Goal: a substitution energy of 3.437 eV, within 0.100 eV, among 16 point defects in crystals that contain nickel. The substitution energy comes from MACE-MPA-0 calculations in MACE, one candidate at a time. Earlier calculations provide the change in volume per atom for all candidates, listed here.

| candidate | crystal structure | defect | change in volume (%) |
|---|---|---|---|
| V3Co2NiSi3 | P3m1 | Mn-doped, cell of 36 atoms | 0.1 |
| TiNiSi | Pnma | Sn-doped, cell of 24 atoms | 3.2 |
| Ni | fcc | Ag-doped, cell of 27 atoms | 2.3 |
| Zr2Ni | I4/mcm | Ta-doped, cell of 24 atoms | -1.3 |
| NiSi3P4 | Fmm2 | As-doped, +0.75% biaxial strain in the (110) plane, cell of 32 atoms | 0.8 |
| Ni3C | R-3c | Pt-doped, cell of 32 atoms | 1.9 |
| Co3NiSi8 | Pmmm | Fe-doped, cell of 24 atoms | 0.0 |
| CoNiSi4 | Pmmn | Al-doped, cell of 24 atoms | 3.5 |
| Fe3Ni13 | P-6m2 | Au-doped, cell of 48 atoms | 1.5 |
| CrNiAs | P-62m | Si-doped, cell of 27 atoms | -1.4 |
| Fe4Ni3Pt | Cmmm | Zn-doped, cell of 32 atoms | -0.9 |
| ZrZnNi4 | F-43m | Hf-doped, cell of 24 atoms | -0.4 |
| AlNi | CsCl type | Cd-doped, cell of 32 atoms | 2.9 |
| ZrNi2Si2 | I4/mmm | Co-doped, cell of 25 atoms | -0.2 |
| NiTe2 | Pa-3 | Co-doped, cell of 24 atoms | -0.8 |
| Al3CoNi2 | P-3m1 | Ga-doped, cell of 36 atoms | 1.6 |

Among point defects in crystals that contain nickel, the change in volume per atom and the substitution energy have mostly risen together in earlier results: where the change in volume per atom is larger, the substitution energy is usually higher. The search uses this as a guide. The first candidate is Ta-doped Zr2Ni, and its substitution energy comes out as 0.417 eV. That is too low, so the next candidate should have a larger change in volume per atom: Sn-doped TiNiSi, with 3.2 %. It gives 1.832 eV. Below target. The next choice is Al-doped CoNiSi4, with a larger change in volume per atom of 3.5 %, giving 3.437 eV. The search is complete after three runs, since this crystal is the one that was looked for.